Search over share of Al replaced by Ga for a chosen lattice parameter a of AlBPN (P-6m2)

For AlBPN (P-6m2), the share of Al replaced by Ga is sought at which the lattice parameter a comes to 3.147 Å (within 0.002 Å). Calculations with LDA in CP2K were used for this. The available settings are limited to 0, 33.3, 66.7 and 100 %.

The initial run was done at 0 % and yields 3.132 Å. 66.7 % was taken next, giving 3.161 Å. This follows because the first run, made at an extreme setting, was too low, so only settings on one side were left. The linear estimate based on the last two points is about 34 %. Since 33.3 % is the nearest setting that can be used, it was run next and yields 3.147 Å. The target of 3.147 Å is thus met within tolerance, and the search stops here.